### Share of Sb replaced by P as a control parameter for the entropy at 298 K of AlSb (zinc blende)

This section describes a search for the share of Sb replaced by P that brings the entropy at 298 K of AlSb (zinc blende) to 31 J/(K·mol of atoms), with a tolerance of 1 J/(K·mol of atoms). All runs use PBEsol in VASP. Calculations can be performed only at 0, 25, 50, 75 and 100 %.

A first calculation at 100 % yields 21 J/(K·mol of atoms). The first run was made at the extreme setting of the range, and the value obtained there was too low. Only settings on one side remain, so 50 % is run next. It gives 27 J/(K·mol of atoms). The last two runs are joined by a straight line, which meets the target at roughly 17 %. A run at 25 %, the nearest available setting, yields 30 J/(K·mol of atoms). This is within the tolerance around the target of 31 J/(K·mol of atoms), and the search is ended after three runs.